Searching crystals that contain oxygen for a chosen band gap

Here we have 13 crystals that contain oxygen. We want one whose band gap is 3.9 eV, give or take 0.2 eV. The runs use PBE+D3(BJ) in the unnamed code, one candidate at a time. The table shows the volume per atom for each candidate. These values come from earlier calculations.

```
candidate         structure  volume per atom (Å³)
Li2O           antifluorite                  7.72
Al2O3                  R-3c                  8.60
ZnO                wurtzite                 12.06
PbO                    Pbcm                 19.54
CuO                P4_2/mmc                 10.89
Al2O3                  Pmm2                  9.62
KTaO3      cubic perovskite                 12.84
SrO               rock salt                 17.06
CrO2                  P-6m2                 10.34
HfO2                 P2_1/c                 11.63
Sn2SeO                 R-3m                 20.84
Al2Te2O               P-3m1                 19.77
CoO               rock salt                  9.63
```

Earlier results for crystals that contain oxygen show a pattern. Those with a larger volume per atom mostly have a smaller band gap. We use this to choose the next candidate. We begin with Al2Te2O and obtain 0.0 eV. This lies below the target. So we move to a smaller volume per atom. HfO2 has 11.63 Å³ and gives 4.0 eV. This is the crystal we want. It took two runs to find it.